The question is which of 11 crystals of space group Pmn2_1 reaches a formation energy of −0.706 eV/atom within 0.020 eV/atom. Each candidate gets its own PBE+D3(BJ) calculation in VASP 6.6.1. Earlier calculations give the following volume per atom for the candidates:

| candidate | volume per atom (Å³) |
|---|---|
| Bi2Se2ICl | 29.89 |
| W2TeS3 | 19.17 |
| W2TeSe3 | 21.05 |
| Sb4Te3Se3 | 28.83 |
| HfMoTe4 | 25.73 |
| Mo2TeSe3 | 20.93 |
| Sn2SeS3 | 23.33 |
| Sb4Se3S3 | 25.03 |
| V2TeSe3 | 20.41 |
| Sb2TeSI2 | 31.65 |
| VMoTeS3 | 18.54 |

For crystals of space group Pmn2_1, earlier results suggest that the formation energy is mostly higher when the volume per atom is larger. I pick the next candidate with this in mind.

For HfMoTe4, the first candidate, I get −0.411 eV/atom. The result is too high. Next is VMoTeS3, whose volume per atom is smaller at 18.54 Å³, and it gives −0.796 eV/atom. The last two results define a straight line that reaches the target at a volume per atom of about 20.22 Å³. Of the candidates not yet calculated, V2TeSe3 (20.41 Å³) is closest, and its result is −0.584 eV/atom. Going by a straight line through the last two results, the target lies near a volume per atom of 19.33 Å³. The closest remaining candidate is W2TeS3, at 19.17 Å³, which gives −0.705 eV/atom. So this is the one, found after four runs.